### Screening crystals of space group R3 for a target band gap

The search covers 12 crystals of space group R3. The target is a band gap of 3.52 eV with a tolerance of 0.20 eV, and each candidate is calculated singly with PBE in GPAW. The geometries used here come from an earlier relaxation with LDA.

The mean atomic mass of each candidate needs no new calculation. It is given in the table below.

```
candidate   mean atomic mass (u)
Al2GaInS6                     43
Al3GaO6                       25
Al2GaInSe6                    71
Li2NbSbO6                     32
NaLiNb2O6                     31
NaLiTa2O6                     49
Al3InO6                       29
Mg2HfGeO6                     40
Sc2TiZnO6                     30
Al2GaInO6                     33
CoGeBi2O6                     65
Hf3Si3N8                      52
```

Earlier results for crystals of space group R3 show that the mean atomic mass and the band gap mostly move in opposite directions. This trend guides the choice of candidates.

The search starts with Mg2HfGeO6, which gives 4.33 eV. Since the result is too high, a candidate with a higher mean atomic mass is chosen. NaLiTa2O6 has a mean atomic mass of 49 u and gives 3.48 eV. This crystal meets the target of 3.52 eV within the tolerance. Two runs were needed in total.